Finding the biaxial strain in the (001) plane that gives Si7Ge (P-43m) a chosen maximum zone-centre phonon frequency without LO shift

For Si7Ge (P-43m), we look for the biaxial strain in the (001) plane that gives a maximum zone-centre phonon frequency without LO shift of 507.2 cm⁻¹, to within 2.0 cm⁻¹. Each run is a PET-MAD-S 1.6 calculation in UPET. Only the settings -3.6, -2.4, -1.2 and 0 % are open to calculation, and no values in between can be tried.

Starting at 0 %, we find 499.1 cm⁻¹. Starting at an end of the range gave a value that was too low. That leaves a single direction to search in, and the next choice is -1.2 %. It yields 508.2 cm⁻¹. This result lies within the tolerance, which completes the search.